The band gap of crystals of space group R-3m: looking for a target value

The target is a band gap of 1.550 eV, within 0.060 eV, among 10 crystals of space group R-3m. Calculations with optB88-vdW in CP2K were done for one candidate at a time.

The table below lists the formation energy of each candidate, taken from earlier calculations.

| candidate | formation energy (eV/atom) |
|---|---|
| B6Bi | 0.1966 |
| NbGaS4 | -0.6542 |
| ZrGeN2 | -0.7678 |
| CsLaTe2 | -1.5881 |
| RbBiS2 | -0.9944 |
| KBiS2 | -1.0116 |
| CsLaS2 | -2.1374 |
| CsBiS2 | -0.9448 |
| LiIn | -0.1877 |
| HfGeN2 | -0.8674 |

In earlier results for crystals of space group R-3m, the formation energy and the band gap mostly move in opposite directions, with a higher formation energy going with a smaller band gap, and this guided the choice.

1. The first candidate is NbGaS4, and its band gap comes out as 0.000 eV.
2. The value is below the target, so the next candidate has a lower formation energy. This is CsLaS2 (-2.1374 eV/atom), which gives 2.372 eV.
3. The last two results give a linear estimate of about -1.6234 eV/atom for the formation energy. Among those left, CsLaTe2 comes nearest at -1.5881 eV/atom, and its result is 1.516 eV.

This is close enough to 1.550 eV to meet the tolerance, so this crystal is the one that was wanted.